We look among 12 crystals that contain titanium for one with a density of states near the Fermi level of 1.239 states/eV per atom, within 0.040 states/eV per atom. The density of states near the Fermi level is calculated for one candidate at a time, with AM05 in VASP.

Earlier calculations provide the following values of mean nearest-neighbour distance.

```
candidate   structure  mean nearest-neighbour distance (Å)
ZrTiN2          P-6m2                                 2.17
ZrTiN2         P4/mmm                                 2.20
TiTaVSi6           P2                                 2.51
Ti2In        P6_3/mmc                                 2.74
TiNiGe2        Pmn2_1                                 2.45
Zr3TiN4         Pm-3m                                 2.24
Ti2VSi3          Amm2                                 2.58
TiAlCuIr        F-43m                                 2.61
Ti3Al4         I4/mmm                                 2.76
TiCoGe2        Pmn2_1                                 2.44
HfTi3            Pmmm                                 2.85
Ti2NbRu4Mo       Pmmm                                 2.62
```

This trend holds for crystals that contain titanium in earlier results: a larger mean nearest-neighbour distance mostly means a higher density of states near the Fermi level. It guides the next choice.

We start with ZrTiN2 (P-6m2). It gives 0.274 states/eV per atom.

Below the target, the search moves to a larger mean nearest-neighbour distance and takes TiAlCuIr (2.61 Å). This gives 0.841 states/eV per atom.

Since this is too low, a crystal with a larger mean nearest-neighbour distance is taken next: HfTi3, with a mean nearest-neighbour distance of 2.85 Å, which gives 1.615 states/eV per atom.

Linear estimate: a mean nearest-neighbour distance of about 2.73 Å. Nearest remaining candidate: Ti2In, at 2.74 Å. Result: 1.343 states/eV per atom.

Too high, so a crystal with a smaller mean nearest-neighbour distance is tried: Ti2NbRu4Mo, at 2.62 Å, which gives 0.844 states/eV per atom.

The search found no matching crystal. Judging by the results and the guiding rule, the wanted mean nearest-neighbour distance lies between 2.62 Å and 2.74 Å. The untried candidates all fall outside these limits. Of the computed crystals, Ti2In came nearest, at 1.343 states/eV per atom.